We look for the biaxial strain in its plane that gives CdI2 (single layer) an ionisation energy of 6.282 eV, within 0.010 eV, using PBEsol calculations in SIESTA 5.4.2. The available runs cover 0, +1, +2 and +3 % and nothing in between.

A first run at +3 % returns 6.347 eV. The search began at one boundary of the settings, where the value proved too high. Moving to the only side left, it tries +2 % and finds 6.284 eV. With the target reached within the tolerance, no further runs are needed. In total the search took two runs.